At which share of Ir replaced by Rh does the volume per atom of Ir (fcc) come to 13.922 Å³, within 0.030 Å³? To answer this, PBEsol calculations are run in Quantum ESPRESSO at several settings. The set of settings for which runs can be carried out is fixed to 0, 25, 50, 75 and 100 %.

The starting point is 75 %, and the result there is 13.648 Å³. The value so far is too low, but one run gives no direction. A second run at 100 % gives 13.534 Å³. A linear estimate from the last two results places the target near 15 %. The next run is therefore at 25 %, the closest setting available, and it gives 13.908 Å³. With this result inside the tolerance, the workflow stops, having used three runs in total.

Here is the complete set of runs from this workflow, arranged by the order of execution.

```
share replaced (%),volume per atom (Å³)
75,13.648
100,13.534
25,13.908
```